Search for a target band gap among crystals that contain tin

Which of 11 crystals that contain tin has a band gap of 0.594 eV, within 0.030 eV? The band gap is calculated with optB88-vdW in VASP, one candidate at a time. The geometries were taken from an earlier relaxation with r2SCAN+rVV10.

Each candidate's mean atomic mass is known beforehand and is given here.

```json
[
  {"candidate": "GeSnSeS (P2_1/m)", "mean atomic mass (u)": 76},
  {"candidate": "GeSnSeS (Pm)", "mean atomic mass (u)": 76},
  {"candidate": "Ge2Sn2TeSe2S (Pm)", "mean atomic mass (u)": 88},
  {"candidate": "MgSnS2 (P4/nmm)", "mean atomic mass (u)": 52},
  {"candidate": "PtSnS4 (C2/m)", "mean atomic mass (u)": 74},
  {"candidate": "Sn3Sb6Te11Se (Cm)", "mean atomic mass (u)": 122},
  {"candidate": "Sn3Te4 (R-3m)", "mean atomic mass (u)": 124},
  {"candidate": "CdSn5S6 (Pm)", "mean atomic mass (u)": 75},
  {"candidate": "GeSnTeSe (Pm)", "mean atomic mass (u)": 99},
  {"candidate": "Sn3Bi6Te11Se (Cm)", "mean atomic mass (u)": 147},
  {"candidate": "Sn2Te3Se (P3m1)", "mean atomic mass (u)": 117}
]
```

For crystals that contain tin, earlier results indicate that the band gap is mostly smaller where the mean atomic mass is higher. The choice of candidates follows this.

1. The search begins with Sn2Te3Se. Its band gap is 0.000 eV.
2. This lies below the target. With its lower mean atomic mass of 52 u, MgSnS2 is calculated next and gives 0.586 eV.

This crystal meets the target of 0.594 eV within the tolerance, and the search stops.